Which share of Ca replaced by Sr brings the mean nearest-neighbour distance of Ca2ZnN2 (I4/mmm) to 2.1092 Å, within 0.0030 Å? Calculations with MACE-MPA-0, done in MACE, settle this. Only the settings 0, 25, 50, 75 and 100 % can be computed.

The search starts at 0 %. The result is 2.0741 Å. The first run used a setting at one end of the range. Its value was too low. Only settings on one side remain. The next run uses 25 %. It gives 2.0865 Å. Drawing a straight line through the last two results points to about 71 %. The next run is at 75 %, the nearest possible. It gives 2.1104 Å. This is within the tolerance. The search ends.